# Finding the right maximum zone-centre phonon frequency without LO shift among crystals of space group P-3m1 that contain ruthenium

We looked among 11 crystals of space group P-3m1 that contain ruthenium for one whose maximum zone-centre phonon frequency without LO shift came to 270.0 cm⁻¹, within 10.0 cm⁻¹, calculating one candidate after another with r2SCAN in the unnamed code. The table gives the mean atomic mass of each candidate, known in advance.

\begin{tabular}{lr}
\hline
candidate & mean atomic mass (u) \\
\hline
Al2CuRu3 & 70 \\
TiAl2Ru3 & 68 \\
AlCu2Ru & 64 \\
NbAl2Ru3 & 75 \\
Al3Ru2 & 57 \\
NbRuN2 & 55 \\
Nb4Ru2CN & 75 \\
RhRu & 102 \\
Co2RuSi6 & 43 \\
Ru2W & 129 \\
Ti2RuC2N & 39 \\
\hline
\end{tabular}

Among crystals of space group P-3m1 that contain ruthenium, a higher mean atomic mass had mostly gone together with a lower maximum zone-centre phonon frequency without LO shift in earlier results. The search made use of this. The first candidate was NbAl2Ru3, with a maximum zone-centre phonon frequency without LO shift of 328.7 cm⁻¹. With the result too high, the next pick was RhRu, whose mean atomic mass was higher at 102 u. It gave 270.0 cm⁻¹. This was the crystal in question, since its value lay within the tolerance of the target.